Exercise: at which share of Sn replaced by Pd does the lattice parameter a of SnO2 (rutile) reach 4.7572 Å, within 0.0030 Å? We answer this with calculations using HSE06 in the unnamed plane-wave code. The allowed settings are 0, 6.25, 12.5 and 25 %. We cannot run a calculation at any other setting.

Start with 6.25 %. The calculation returns 4.7404 Å. This is too low. One run does not show which way to go. So a second run is made at 0 %. It gives 4.7553 Å. This value is close enough to the target of 4.7572 Å. The search stops here.